**Finding the biaxial strain in the (100) plane that gives Si3Ge (P-4m2) its target minimum optical phonon frequency**

The question for Si3Ge (P-4m2) is at which biaxial strain in the (100) plane its minimum optical phonon frequency reaches 104.82 cm⁻¹, within 1.00 cm⁻¹. We answer it with PBEsol calculations in VASP. Keep in mind that the calculations can only be done at -3, -1.5, 0, +1.5 and +3 %.

Our first run is at 0 %. It comes out at 112.43 cm⁻¹. Since the result is too high and a single run gives no direction, we add a run at +1.5 %, which gives 118.35 cm⁻¹. From the last two runs, a linear estimate lands at about −1.9 %. The closest setting we can use is −1.5 %. Result: 104.66 cm⁻¹. Good enough: it is inside the tolerance band around 104.82 cm⁻¹, so no further runs are needed.